Among 9 crystals that contain gallium, the search looks for a bulk modulus of 50.9 GPa, within 6.0 GPa. Each candidate receives its own calculation with PET-OMAD-S in UPET. Earlier calculations give the mean nearest-neighbour distance of each candidate, as the following table lists.

| candidate | mean nearest-neighbour distance (Å) |
|---|---|
| Sc6AlGaN8 (C2) | 2.1660 |
| Al2Ga6Sb2AsP5 (Pm) | 2.3946 |
| AlGa2InP4 (P-42m) | 2.3898 |
| Ga2O3 (R-3c) | 1.9315 |
| AlGa2In5P8 (Pm) | 2.4283 |
| MgBe9Ga2 (P-62m) | 2.2995 |
| AlGa3Bi3P (Cm) | 2.5479 |
| Al3Ga3InSb7 (Cm) | 2.6617 |
| Al2GaAs2N (I-4m2) | 2.2076 |

Earlier results for crystals that contain gallium show that those with a larger mean nearest-neighbour distance mostly have a lower bulk modulus. This guides the choice of candidates.

MgBe9Ga2 comes first and gives 84.6 GPa. The result exceeds the target. The search moves to a larger mean nearest-neighbour distance and takes AlGa2In5P8 (2.4283 Å), which gives 69.3 GPa. A straight line through the last two results reaches the target at a mean nearest-neighbour distance near 2.5832 Å. Nearest among those left is AlGa3Bi3P (2.5479 Å), with a result of 46.2 GPa. This crystal is the one the search looks for, so the search stops here.